### Biaxial strain in the (001) plane as a control on the in-plane stress of InCuW2O8 (C2/c)

For InCuW2O8 (C2/c), we search for the biaxial strain in the (001) plane that yields an in-plane stress of −1.9 GPa within 0.2 GPa, running AM05 calculations in SIESTA 5.4.2. Runs are available at -1, -0.5, +0.5 and +1 % and at no other settings.

At +0.5 %, the first calculation yields 0.9 GPa. The value so far is too high. Since more stretching needs more tensile stress, the search moves to −0.5 %, which gives −1.0 GPa. Drawing a straight line through the two latest results puts the target near −0.97 %. At −1 %, the closest setting on offer, the result is −2.0 GPa. The search ends at −1 %, where −2.0 GPa meets the target after three runs.